Problem: which of 14 films that contain bismuth has a minimum direct gap of 2.674 eV within 0.100 eV? The minimum direct gap is calculated one candidate at a time with PBEsol in the unnamed code.

For each candidate, the mean nearest-neighbour distance is available from earlier calculations. The values are these:

\begin{tabular}{lrrr}
\hline
candidate & crystal structure & film & mean nearest-neighbour distance (Å) \\
\hline
Li2NbBiO6(11-20) & R-3 & 7.8 Å & 1.93 \\
In5Bi2P3(100) & I-4m2 & 8.8 Å & 2.61 \\
SrBi2O6(11-20) & P-31m & 11.1 Å & 2.12 \\
CuBiS2(100) & Pnma & 12.3 Å & 2.36 \\
NaBiS2(11-20) & R-3m & 4.0 Å & 2.57 \\
Ga2In2BiP3(010) & Cm & 6.1 Å & 2.45 \\
Ga3Bi2P(100) & Imm2 & 8.5 Å & 2.47 \\
Ga4CdBi4S(010) & R3m & 4.4 Å & 2.59 \\
LaBiTeO2(100) & I4mm & 8.1 Å & 2.39 \\
AlBiO3(11-20) & R-3 & 5.0 Å & 1.90 \\
K2ZnCdBi2(11-20) & P-6m2 & 9.6 Å & 2.94 \\
BaSrBiCl(110) & P4/mmm & 13.2 Å & 3.22 \\
Pb2Bi2Te5(010) & Cm & 12.7 Å & 2.99 \\
GaBiTeO6(11-20) & P312 & 10.4 Å & 1.95 \\
\hline
\end{tabular}

For films that contain bismuth, earlier results indicate that the minimum direct gap is mostly smaller where the mean nearest-neighbour distance is larger. The search uses this as a guide.

The first run, on Ga2In2BiP3(010), yields 0.426 eV. Since the value lies below the target, AlBiO3(11-20) is chosen for its smaller mean nearest-neighbour distance of 1.90 Å. It yields 2.787 eV. A linear estimate gives about 1.93 Å for the mean nearest-neighbour distance required. Among the candidates not yet calculated, Li2NbBiO6(11-20) is closest at 1.93 Å. Its result is 1.114 eV. No untried candidate has a mean nearest-neighbour distance in the interval from 1.90 Å to 1.93 Å, which is where the results and the search rule put the wanted crystal. The search therefore stops here, after three runs. Of the crystals computed, AlBiO3(11-20) came closest, with 2.787 eV.